Calculations at the PBEsol level in Quantum ESPRESSO were used to locate the biaxial strain in the (0001) plane at which ScGaN2 (P3m1) attains a phonon-limited electron mobility at 300 K normal to the strained plane of 248 cm²/(V s), to within 10 cm²/(V s). The mobility also draws on other calculations: HSE06 bands from VASP, and GGA electron–phonon couplings from Quantum ESPRESSO. Runs can be carried out only at -3, -1.5, 0, +1.5 and +3 %, with no intermediate settings.

At 0 %, the initial run returns 358 cm²/(V s).

Being too high, this value called for a second run to establish the direction, and at +1.5 % we find 292 cm²/(V s).

From a straight line through the last two points, the target should lie at roughly +2.5 %. The run at +3 %, the nearest setting available, yields 243 cm²/(V s).

This agrees with the target of 248 cm²/(V s) within the tolerance, and the search therefore ends here.